Among 9 crystals that contain zinc, we look for one with a Young's modulus of 108.7 GPa within 2.0 GPa, calculating the Young's modulus with PBEsol in Quantum ESPRESSO for one candidate at a time. Previous calculations already determine the formation energy for every candidate, which the table summarises.

| candidate | structure | formation energy (eV/atom) |
|---|---|---|
| Y4MgZnS8 | F-43m | -1.825 |
| ZnBeS2 | P-4m2 | -0.941 |
| Zn3Te2S | P3m1 | -0.468 |
| ZnBeSe2 | P3m1 | -0.689 |
| Zn2CdHgS4 | R3m | -0.579 |
| Zn2CdHgSe4 | R3m | -0.490 |
| SrZnPF | P4/nmm | -1.929 |
| Mg3ZnO4 | Pm-3m | -2.436 |
| MgZn2CdO4 | P3m1 | -1.628 |

For crystals that contain zinc, earlier results link a higher formation energy to a mostly lower Young's modulus, and the search relies on this link. We calculate Zn2CdHgS4 first and obtain 60.3 GPa. To bring the result up, we take a crystal with a lower formation energy, namely ZnBeS2 at -0.941 eV/atom. Its result is 118.9 GPa. Drawing a straight line through the two latest results, we expect the target at a formation energy of about -0.878 eV/atom. We take ZnBeSe2, at -0.689 eV/atom the closest left, and obtain 94.0 GPa. None of the untried candidates has a formation energy between -0.941 eV/atom and -0.689 eV/atom, the range in which the results so far and the search rule place the wanted crystal. The search therefore ends after three runs without finding it. The closest value belongs to ZnBeS2, at 118.9 GPa.